**Search among crystals of two elements for a specified density**

We sought, among 12 crystals of two elements, a crystal with a density of 11.6 g/cm³, within 0.4 g/cm³. The density was calculated for one candidate at a time with revPBE+D3(BJ) in VASP 6.6.1. For all candidates, the mean atomic mass is available beforehand, as listed below.

| candidate | mean atomic mass (u) |
|---|---|
| NaCl (CsCl type) | 29 |
| HgO (CsCl type) | 108 |
| BeS (zinc blende) | 21 |
| AlN (wurtzite) | 20 |
| TlBi2 (P6/mmm) | 207 |
| InSe (P-6m2) | 97 |
| TaSe2 (CdI2 type) | 113 |
| EuS (rock salt) | 92 |
| TiAl (CsCl type) | 37 |
| InPd (CsCl type) | 111 |
| CaB2 (P6/mmm) | 21 |
| YSb (rock salt) | 105 |

Earlier results for crystals of two elements show that those with a higher mean atomic mass mostly have a higher density, and this trend was used to guide the choice of candidates. The first calculation, for CaB2, yields a density of 2.9 g/cm³. Being below the target, this result points to a higher mean atomic mass. TaSe2, with 113 u, was therefore calculated next and gives 9.3 g/cm³. This is too low, so a crystal with a higher mean atomic mass was chosen next: TlBi2, with a mean atomic mass of 207 u. It gives 11.3 g/cm³. This crystal is therefore the one sought, and the search ends here.